# Finding the share of Ga replaced by In that gives Ga4Sb3P (Amm2) a chosen lattice parameter c

For Ga4Sb3P (Amm2), we search for the share of Ga replaced by In that gives a lattice parameter c of 12.53 Å within 0.04 Å. The calculations use PBEsol in VASP. Calculations are possible at 0, 25, 50, 75 and 100 % and at no intermediate or further settings.

The search begins at 25 %, where the result is 12.13 Å. This lies below the target, and a single run does not show which way to go, so we make a second run at 75 %, which gives 12.54 Å. The result meets the target within the tolerance, and the search stops after two runs. An interpolation between the runs places exactly 12.53 Å at about 73.8 %.